This study searches 12 crystals of space group Cc that contain phosphorus for a band gap of 2.15 eV within 0.06 eV. Each candidate is evaluated in turn with HSE06@PBE as implemented in GPAW 26.7.0. Prior to these calculations, all structures were relaxed using PBEsol.

Each candidate is listed below together with its mean atomic mass, which is known beforehand.

\begin{tabular}{lr}
\hline
candidate & mean atomic mass (u) \\
\hline
AlGaInAs2P & 65.39 \\
Ga3As2P & 65.00 \\
BaPI & 98.40 \\
In3AsP2 & 80.22 \\
AlGa2P3 & 43.23 \\
SrLa2P2Cl2 & 71.18 \\
SiGe5P8 & 45.64 \\
AlInAsP & 61.92 \\
ZnP2O6 & 24.81 \\
Al3AsP2 & 36.30 \\
Ga3AsP2 & 57.67 \\
BaPCl & 67.92 \\
\hline
\end{tabular}

For crystals of space group Cc that contain phosphorus, earlier data suggest that the band gap is mostly smaller where the mean atomic mass is higher, which is used to direct the search.

The first candidate, In3AsP2, gives a band gap of 0.96 eV. As this falls short of the target, a crystal with a lower mean atomic mass is chosen next: AlGaInAs2P, with 65.39 u, which gives 1.74 eV. From a linear estimate through the last two points, the target should lie at a mean atomic mass of approximately 57.59 u. We therefore calculate Ga3AsP2 (57.67 u), the nearest remaining candidate, obtaining 2.12 eV. The target is reproduced within the tolerance, and this crystal is accordingly selected.